The question for AlN (wurtzite) is at which thickness of a film with (10-10) faces its band gap reaches 3.076 eV, within 0.009 eV. We answer it with r2SCAN calculations in VASP 6.6.1. The settings available for runs are 8.1, 10.8, 13.6 and 16.3 Å, and only those.

Our first run is at 10.8 Å. It comes out at 3.172 eV. Since the result is too high and a single run gives no direction, we add a run at 8.1 Å, which gives 3.076 eV. That result is within the tolerance, which wraps up the search after two runs.